Which of these 12 crystals that contain caesium has a Grüneisen parameter of 1.31, within 0.04? We calculate the Grüneisen parameter one candidate at a time with PBEsol in Quantum ESPRESSO 7.5.

The table below collects the formation energy of each candidate, taken from earlier calculations.

```
candidate	structure	formation energy (eV/atom)
CsK3Br4	Pm-3m	-1.85
Cs3RbBr4	Pm-3m	-1.90
Cs3RbI4	Pm-3m	-1.69
CsLiSe	P4/nmm	-1.21
Cs2RbI3	P-3m1	-1.68
Cs3BrCl2	P-3m1	-1.99
CsK3Cl4	Pm-3m	-1.97
CsYTe2	R-3m	-1.40
CsRb3I4	Pm-3m	-1.66
CsAu3Se2	P-3m1	-0.39
Cs2NaScF6	Fm-3m	-3.34
CsCl	CsCl type	-2.02
```

In earlier results for crystals that contain caesium, those with a higher formation energy have tended to show a smaller Grüneisen parameter, and we use that to choose the next candidate.

The first candidate is CsRb3I4, and it gives 1.64.

The value is too high, so we went for CsLiSe, which has a higher formation energy of -1.21 eV/atom. It gives 1.32.

With that, we have found the crystal we wanted, and no further candidates need checking.